Which of 10 crystals with the rock-salt structure reaches a longitudinal speed of sound of 3.18 km/s, within 0.10 km/s? To answer this, the longitudinal speed of sound is calculated with PBE+D3(BJ) in GPAW, one candidate after another. For each of the candidates, the mean nearest-neighbour distance is known from previous calculations, as summarised in the table that follows.

| candidate | mean nearest-neighbour distance (Å) |
|---|---|
| KI | 3.50 |
| KBr | 3.27 |
| CdS | 2.71 |
| ZnSe | 2.64 |
| LiI | 2.93 |
| RbCl | 3.29 |
| LiCl | 2.52 |
| InSe | 2.92 |
| ZnO | 2.15 |
| LiBr | 2.69 |

Earlier results for crystals with the rock-salt structure show that those with a larger mean nearest-neighbour distance mostly have a lower longitudinal speed of sound, and this trend guides the choice of candidates.

For the first candidate, KI, the result is 2.61 km/s.

Because the value is below the target, RbCl is tried next, since its mean nearest-neighbour distance of 3.29 Å is smaller. It returns 3.13 km/s.

It follows that this is the crystal being looked for, found after two runs.